**Finding the biaxial strain in the (010) plane that gives V2WMoS8 (Pmm2) the wanted volume per atom**

We want to know at what biaxial strain in the (010) plane the volume per atom of V2WMoS8 (Pmm2) comes to 16.053 Å³, give or take 0.080 Å³. To find out, we run PBE+D3(BJ) in GPAW. The settings we are able to run are -3, -1.5, 0, +1.5 and +3 %, and no others.

At −1.5 %, our first calculation gives 16.436 Å³.

A value that is too high has to be corrected, and because stretching a crystal usually gives it more volume, the correction means going to −3 %. That run gives 16.000 Å³.

This value is close enough to the target, and we stop after two runs.

Between the runs, an interpolation puts exactly 16.053 Å³ at roughly −2.82 %.